# Finding the strain along [001] under uniaxial stress at which La2NiO4 (I4/mmm) reaches a wanted maximum atomic spin moment

This search targets a maximum atomic spin moment of 0.334 μB (within 0.006 μB) for La2NiO4 (I4/mmm), varying the strain along [001] under uniaxial stress. All runs use PBEsol in VASP 6.6.1. Runs can be performed at 0, +1.5, +3 and +4.5 %, but not at any intermediate setting.

The first calculation, at 0 %, yields 0.350 μB. The first run used an end setting of the range and gave a value that is too high, so only settings on one side remain. We therefore continue with +3 %, which gives 0.318 μB. By a linear estimate the target lies near +1.5 %. The nearest setting we can use is +1.5 %, which gives 0.336 μB. That result meets the target of 0.334 μB within the tolerance, and we stop after three runs.